### Search for the pressure that gives TaPb2BiO6 (P4/mmm) a target density

For TaPb2BiO6 (P4/mmm), the pressure is varied until the density equals 10.043 g/cm³ within 0.040 g/cm³. All runs use PBE in GPAW 26.7.0. Runs can be performed at the following settings only: 0, 3, 6 and 9 GPa.

A first run at 9 GPa gives 10.253 g/cm³.

The value so far is too high. Since pressure raises the density, 3 GPa was run next. It gave 9.802 g/cm³.

A straight line through the last two runs reaches the target at about 6.2 GPa. The nearest available setting, 6 GPa, gives 10.037 g/cm³.

This result lies within the tolerance, so no further runs are needed. Total: three runs.